**Which of the tellurium vacancies meets a target defect formation energy**

Among 11 tellurium vacancies, one with a defect formation energy of 2.749 eV, within 0.050 eV, is sought. Each candidate gets a separate rVV10 calculation in the unnamed code. The table lists the maximum shift of a host atom for each candidate, taken from earlier calculations.

| candidate | crystal structure | defect | max. shift of a host atom (Å) |
|---|---|---|---|
| AlGa2Te3 | C2/m | Te vacancy (next to 3 Ga), cell of 35 atoms | 0.8 |
| GeBi2Te4 | R-3m | Te vacancy (3-fold site), cell of 27 atoms | 0.4 |
| Ge3SnTeSe3 | Pm | Te vacancy, cell of 31 atoms | 0.5 |
| HfTiGe2Te8 | Cm | Te vacancy (site 1 of 8), cell of 35 atoms | 1.7 |
| V2Mo2Te7Se | P3m1 | Te vacancy (site 6 of 7), cell of 35 atoms | 1.7 |
| Ge4SnTe4Se | R3m | Te vacancy (site 2 of 4), cell of 29 atoms | 0.3 |
| W4Te7Se | P3m1 | Te vacancy (site 6 of 7), cell of 35 atoms | 0.3 |
| Zr3Te2Se4 | P3m1 | Te vacancy (site 1 of 2), cell of 35 atoms | 0.1 |
| WMo3Te8 | Pmm2 | Te vacancy (site 3 of 4), cell of 23 atoms | 0.1 |
| WMo3Te7S | Cm | Te vacancy (site 1 of 7), cell of 23 atoms | 0.2 |
| GeSb2Te3Se | R3m | Te vacancy (next to 6 Sb), −1.5% biaxial strain in the (0001) plane, cell of 27 atoms | 0.7 |

Earlier results for tellurium vacancies show that a larger maximum shift of a host atom mostly goes with a lower defect formation energy. This guides the choice.

The first candidate is the Te vacancy in Ge3SnTeSe3, with a defect formation energy of 1.759 eV. The value falls short of the target, which points to a smaller maximum shift of a host atom. The Te vacancy in Zr3Te2Se4, with 0.1 Å, gives 2.773 eV. The search ends here. This crystal meets the target of 2.749 eV.